The aim is to find the biaxial strain in the (0001) plane at which the band gap of YGaN2 (P3m1) reaches 1.02 eV, within 0.01 eV, using PBEsol calculations in Quantum ESPRESSO 7.5. Runs are possible only at the following settings: -3, -2, -1 and 0 %.

The first run, at 0 %, gives 0.93 eV. Too low at the extreme setting means the remaining settings are all on one side. The next run uses -2 % and returns 1.02 eV. With this result inside the tolerance, no further runs are needed.